Tuning of ZnCdO2 (R3m) toward a target volume per atom by means of the strain along [0001] under uniaxial stress

The strain along [0001] under uniaxial stress at which the volume per atom of ZnCdO2 (R3m) reaches 14.706 Å³, within 0.009 Å³, is determined from calculations with PET-OMat-S in UPET. The settings accessible to the calculations are restricted to 0, +1, +2 and +3 %.

The initial run is performed at +2 % and gives 14.685 Å³. Because stretching a crystal usually gives it more volume, and the current value is too low, the search was moved to +3 %. There, 14.730 Å³ was obtained. Between the neighbouring settings +2 % and +3 %, the calculated values enclose the target of 14.706 Å³, yet neither is close enough to it. Of the two, +2 % is closer, giving 14.685 Å³. The target is estimated by linear interpolation to be reached near +2.5 %.